We seek the strain along [001] under uniaxial stress for which the calculated uniaxial stress of GeSe2 (I-42d) equals −0.17 GPa within 0.02 GPa. All runs use HISS+SOC in the unnamed code. Runs can be carried out at -1, -0.5, +0.5 and +1 %, and at no other setting.

The search starts at −0.5 %. The result there is −0.08 GPa. The value so far is too high. Since more stretching needs more tensile stress, the next setting is −1 %, which gives −0.16 GPa. Since this value is within the tolerance, no further run is needed. In total, the search took two runs.